Among 9 crystals that contain zinc, which has a minimum optical phonon frequency of 98 cm⁻¹, within 4 cm⁻¹? To find out, we calculated the minimum optical phonon frequency of one candidate at a time with PET-OMat-S in UPET 0.3.1.

Earlier calculations give the bulk modulus of every candidate. These values are collected in the table below.

| candidate | structure | bulk modulus (GPa) |
|---|---|---|
| ZnGeAs2 | I-42d | 57 |
| Li2VZnO4 | P-6m2 | 111 |
| LuZnInNi | F-43m | 90 |
| ZnGa2SnN4 | I-42m | 146 |
| ZnSnSbP | Pmm2 | 49 |
| V2Zn5In | C222 | 73 |
| ZnCo4NiS8 | F-43m | 108 |
| Ti2ZnNiO6 | R3 | 172 |
| MnZnBe4 | F-43m | 133 |

In earlier results for crystals that contain zinc, the bulk modulus and the minimum optical phonon frequency mostly rise together, so that a higher bulk modulus goes with a higher minimum optical phonon frequency. We use this to pick candidates.

Starting with V2Zn5In, we obtain a minimum optical phonon frequency of 58 cm⁻¹. This is below the target, so we turned to ZnCo4NiS8, whose bulk modulus of 108 GPa is higher. Its result is 109 cm⁻¹. A linear estimate from the last two results places the target near a bulk modulus of 100 GPa. The closest remaining candidate is LuZnInNi, at 90 GPa, which gives 97 cm⁻¹. With this result, the crystal is identified after three runs.